Young's modulus among crystals that contain aluminium

Goal: a Young's modulus of 256.87 GPa, within 5.00 GPa. Candidates: 13 crystals that contain aluminium. Method: PET-OMAD-S in UPET, one candidate per run.

We already have the formation energy of each candidate from earlier calculations. They are listed below.

\begin{tabular}{lr}
\hline
candidate & formation energy (eV/atom) \\
\hline
Al2Ga2InAs5 (Cm) & -0.3280 \\
ScAlGaIn3N6 (Cm) & -0.5884 \\
Al2CuAu (P2/m) & -0.2253 \\
Al8Cu4AgIr3 (Cm) & -0.3462 \\
AlGaIn6Sb4As4 (Pm) & -0.1404 \\
Ta3Al5 (Pmmm) & -0.2439 \\
Al2Ga2InAs4P (Cm) & -0.3405 \\
Sc3AlBN5 (Cm) & -1.4326 \\
Al2AsP (P2\_1/m) & -0.2283 \\
Al3In2Sb2P3 (Cm) & -0.2373 \\
Ti3Al6CuPt2 (Imm2) & -0.6001 \\
AlGa2In2As5 (R3m) & -0.2631 \\
TiTaAl2 (Pmmm) & -0.3293 \\
\hline
\end{tabular}

Earlier results for crystals that contain aluminium show that a higher formation energy mostly goes with a lower Young's modulus. We use this to choose.

The first candidate is Al8Cu4AgIr3. Its Young's modulus comes out as 103.42 GPa. The value is too low. A lower formation energy should help, so we try Sc3AlBN5 (-1.4326 eV/atom). It gives 253.56 GPa. This is the crystal we were looking for.